In this exercise we search among 8 crystals of space group Fm-3m for one whose effective electron mass is 0.26 mₑ within 0.01 mₑ. Each candidate is calculated in turn with WC in SIESTA. The crystal structures used here had been relaxed beforehand with another method, r2SCAN.

For each candidate, the minimum direct gap has been calculated before, and we gather these values in the table below.

```
candidate	minimum direct gap (eV)
Na3InF6	4.9
Na3AlF6	6.2
BaSrHf2O6	3.5
Li2NbBiO6	0.8
Li2TaNbO6	1.8
Na3GaF6	5.6
Cs2RbBiH6	2.0
Na3ScF6	5.9
```

Earlier results give a useful hint here. For crystals of space group Fm-3m, a larger minimum direct gap mostly goes together with a larger effective electron mass, so we can use the minimum direct gap of each candidate to guide the choice. The first candidate is Cs2RbBiH6, and its effective electron mass comes out as 0.35 mₑ. We are above the target and therefore move to a smaller minimum direct gap. For Li2NbBiO6, at 0.8 eV, we find 0.26 mₑ. This is the crystal we were looking for, and it took two runs to find it.